The task is to pick from 9 crystals of the NiAs type the one whose bulk modulus comes within 4.00 GPa of 216.12 GPa. Calculations with PET-OMAD-S in UPET 0.3.1 are run for one candidate at a time. We start from what earlier calculations have already established, namely the mean nearest-neighbour distance of each candidate, given in the table that follows.

```
candidate  mean nearest-neighbour distance (Å)
MoP                                      2.446
GaAs                                     2.668
NbAs                                     2.614
VP                                       2.369
NbP                                      2.525
VAs                                      2.474
AlAs                                     2.622
InAu                                     2.793
InAs                                     2.848
```

For crystals of the NiAs type, earlier results indicate that mean nearest-neighbour distance and bulk modulus mostly run against each other. A larger mean nearest-neighbour distance tends to mean a smaller value of bulk modulus, and we let this steer the search.

The first candidate is NbP, and its bulk modulus comes out as 178.65 GPa.

The value lies below the target, so the next candidate should have a smaller mean nearest-neighbour distance. We take MoP, with 2.446 Å, and obtain 214.20 GPa.

We have therefore found the crystal we were looking for, after two runs in total.